Screening crystals that contain titanium for a set density of states near the Fermi level

The task: find, among 10 crystals that contain titanium, a crystal whose density of states near the Fermi level comes within 0.030 states/eV per atom of 0.431 states/eV per atom. VASP computes one candidate after the other with optB86b-vdW. We take the structures as relaxed with PBEsol and do not relax them again.

For each candidate, the table lists the mean atomic mass, which is known beforehand.

```
candidate   structure  mean atomic mass (u)
TiSi             Pnma                    38
Ti2CuRh        P4/mmm                    66
TiGaNi          P-62m                    59
ZrTiSiGe         Pmm2                    60
Ti2TaAl3         Pmmm                    60
Zr2HfTi2N5        R3m                    53
Ti2MoCN2         Imm2                    39
TiCuRu2        P4/mmm                    78
TiSiGe           F222                    50
Ti2CS        P6_3/mmc                    35
```

Among crystals that contain titanium, a higher mean atomic mass mostly goes with a higher density of states near the Fermi level, according to earlier results. The search uses this to pick its next candidate.

First up is TiSi, yielding 0.300 states/eV per atom.

The result falls short. The next candidate, Ti2MoCN2, has a higher mean atomic mass of 39 u and yields 0.417 states/eV per atom.

After two runs, Ti2MoCN2 delivers 0.417 states/eV per atom and meets the target.